Finding the share of Mo replaced by W at which NbMo2 (CdI2 type) reaches a chosen density

Calculations with PBE in VASP are used to find out which share of Mo replaced by W brings the density of NbMo2 (CdI2 type) to 11.0 g/cm³, to within 0.3 g/cm³. Calculations can only be carried out at the following settings: 0, 25, 50, 75 and 100 %.

Starting at 100 %, the calculated value is 15.3 g/cm³.
Since the first result was too high and it came from the setting at the very end of the range, the search had to move in the only direction left. This led to 75 %, which gave 13.9 g/cm³.
A linear estimate from the last two runs gives about 23 %. The next run is therefore made at 25 %, the nearest available setting, and gives 11.0 g/cm³.
This is within the tolerance of the target, so the search ends here.